### A search among crystals that contain sodium for a given band gap

The study searches 10 crystals that contain sodium for one with a band gap of 1.89 eV, within 0.09 eV. We compute the band gap for one candidate after another, using PBE in Elk. The structures come from a prior relaxation with PBEsol.

We start from the mean atomic mass, which the table gives for each candidate.

\begin{tabular}{lrr}
\hline
candidate & structure & mean atomic mass (u) \\
\hline
Na6ZnSn2 & C2/m & 49.0 \\
Na2Li2TeSe & R3m & 44.4 \\
KNaTaNbO6 & F-43m & 43.2 \\
NaBiS2 & I4\_1/amd & 74.0 \\
Na2AlBC2 & P-6m2 & 18.0 \\
Na3PS4 & I-43m & 28.5 \\
NaAlS2 & I4\_1/amd & 28.5 \\
NaGe2 & CdI2 type & 56.1 \\
Na2Se & antifluorite & 41.7 \\
NaHF2 & R-3m & 15.5 \\
\hline
\end{tabular}

Earlier work on crystals that contain sodium shows the band gap mostly falling as the mean atomic mass rises, so candidates with a higher mean atomic mass are expected to have a smaller band gap. NaBiS2 comes first and gives 0.84 eV. The result falls short of the target. We therefore pick NaGe2, whose mean atomic mass is lower at 56.1 u, and obtain 0.00 eV. NaGe2 breaks the rule of thumb, since its result moves away from the target. Other factors besides the mean atomic mass matter, so the search continues. Since the value lies below the target, we choose a lower mean atomic mass and calculate Na2Se (41.7 u), which gives 2.10 eV. A linear estimate from the last two results suggests a mean atomic mass of about 43.1 u. Among those left, KNaTaNbO6 is nearest, at 43.2 u. Its result is 1.93 eV. With this result the search finds its crystal and stops after four runs.